Finding the pressure at which Ta (bcc) reaches a target volume per atom

For Ta (bcc), the aim is to find the pressure at which the volume per atom comes to 17.37 Å³, within 0.03 Å³, using PBEsol calculations in VASP. Within this work, runs are possible at 0, 2, 4, 6 and 8 GPa and at no other settings.

With 6 GPa as the first setting, the result is 17.21 Å³.

It is known that pressure lowers the volume per atom. With the present value too low, the next run therefore uses 2 GPa, which yields 17.52 Å³.

Linear estimation from the last two runs gives about 3.9 GPa. Of the available settings, 4 GPa lies nearest, and it yields 17.36 Å³.

This is within the tolerance, so the search ends here.